The aim is to find the biaxial strain in the (100) plane that brings the volume per atom of RbMnTe2 (I-4m2) to 36.02 Å³, within 0.06 Å³. We answer this with PET-OMat-S in UPET. The available settings are limited to 0, +1, +2 and +3 %.

The search begins at 0 %, which gives 35.28 Å³. We know that stretching a crystal usually gives it more volume. As the present value is too low, the search continues with +1 % and obtains 35.67 Å³.

The last two runs define a straight line that meets the target at about +1.9 %. We therefore calculate at +2 %, the nearest option, which gives 36.04 Å³. The result meets the target of 36.02 Å³ within the tolerance, so the search stops after three runs.